The strain along [001] under uniaxial stress is sought at which the mean nearest-neighbour distance of CsCaBr3 (cubic perovskite) comes to 3.087 Å (tolerance 0.001 Å). Method: r2SCAN in GPAW. The calculations can be run at -0.5, 0, +0.5 and +1 % and at no other setting.

The first run, at 0 %, gives 3.093 Å. Value too high. Since stretching a crystal usually moves its atoms apart, next: -0.5 %, giving 3.087 Å. This lies within the tolerance. Done after two runs.